Choosing the biaxial strain in the (001) plane for ZnSe (zinc blende) to reach a set volume per atom

For ZnSe (zinc blende), the aim is a volume per atom of 22.957 Å³ within 0.030 Å³. The biaxial strain in the (001) plane is varied, and each setting is calculated with Stillinger-Weber in LAMMPS. The available settings for this search are -1.5, -0.75, 0, +0.75 and +1.5 %, so the answer has to be taken from these alone.

We begin at 0 %, which yields 22.773 Å³.

Because stretching a crystal usually gives it more volume, a result that is too low tells us which side of the range to try next. We therefore choose +1.5 % and obtain 23.105 Å³.

From a straight line through the latest two values, the target falls at roughly +0.83 %. Running the nearest setting, +0.75 %, gives 22.940 Å³.

This is within the tolerance of the target, so the search ends here.